**Determination of the biaxial strain in the plane normal to [111] that sets the pressure of Au (fcc)**

The task is to find the biaxial strain in the plane normal to [111] at which the pressure of Au (fcc) reaches -1.5 GPa, within 0.1 GPa. This is determined by calculations with r2SCAN in the unnamed plane-wave code. Only the settings +0.42, +0.83, +1.25, +1.67, +2.08 and +2.5 % can be run.

At +0.42 %, the calculated value is -0.2 GPa. Given that the present value is too high and that stretching a crystal lowers the pressure in it, the appropriate next setting is +0.83 %. It gives -0.5 GPa. A linear estimate from the last two points puts the target near +2.20 %. The run at +2.08 %, the closest available setting, gives -1.2 GPa. A straight line through the last two points meets the target at about +2.62 %, so the next run is at +2.5 %, the nearest available setting. It gives -1.5 GPa. This meets the target of -1.5 GPa within the tolerance, and the search stops here.